Exercise: at which pressure does the density of YCuO2 (P6_3/mmc) reach 5.315 g/cm³, within 0.020 g/cm³? We answer this with calculations using PET-OMAD-S in UPET. A calculation is possible at 0, 3, 6, 9 and 12 GPa, but at no other setting.

Start with 0 GPa. The calculation returns 5.089 g/cm³. We have a value that is too low. It is known that pressure raises the density. This points to 3 GPa as the next setting. That run gives 5.211 g/cm³.

A linear estimate from the last two runs gives about 5.6 GPa. The nearest available setting is 6 GPa. There we get 5.326 g/cm³. This value is close enough to the target of 5.315 g/cm³. The search stops here.